Here the question is which of 14 crystals of space group C2/c gives a mean nearest-neighbour distance of 2.629 Å. A deviation of 0.040 Å is allowed. The mean nearest-neighbour distance is calculated candidate by candidate, using SevenNet-l3i5 in SevenNet. The mean atomic mass is already available for all candidates. The table gives it.

| candidate | mean atomic mass (u) |
|---|---|
| NiSi | 43 |
| Sr3Si2As4 | 69 |
| YTaO4 | 56 |
| CsAlS2 | 56 |
| Sr3Si2Sb4 | 90 |
| CaGe2O5 | 33 |
| YMn2O4 | 38 |
| MgH2SO5 | 15 |
| TiGe2O6 | 32 |
| CaMgSi2O6 | 22 |
| YNbO4 | 41 |
| Zr3HfO8 | 48 |
| Sr3Si2P4 | 49 |
| KMnS2 | 40 |

Among crystals of space group C2/c, a higher mean atomic mass mostly goes with a larger mean nearest-neighbour distance. Earlier results show this. We use it to pick the next candidate.

1. First comes KMnS2. Its result is 2.469 Å.
2. The value is too low. The next crystal, Zr3HfO8, has a higher mean atomic mass: 48 u. It gives 2.076 Å.
3. Zr3HfO8 shows the limits of the guide. Its result is further from the target. The mean atomic mass does not explain everything. The search goes on. To bring the value up, a candidate with a higher mean atomic mass was needed. The choice was Sr3Si2As4, at 69 u, and its result was 2.634 Å.

This is the crystal we were looking for.